For Pd (fcc), a bulk modulus of 265.14 GPa is wanted, with a tolerance of 6.00 GPa. The share of Pd replaced by Ru is changed from run to run, and the bulk modulus is calculated each time with PET-OMAD-S in UPET. It should be kept in mind that runs are possible at 0, 25, 50, 75 and 100 % and at no other settings.

The first run is made at 100 %, and a value of 326.87 GPa is obtained.
The search was started at an extreme setting, and the result came out too high. Only one direction is left open. With 50 %, the next run yields 262.09 GPa.
The target is therefore met within the tolerance, and the search ends here after two runs.
If the runs are interpolated, exactly 265.14 GPa would be reached at about 52.4 %.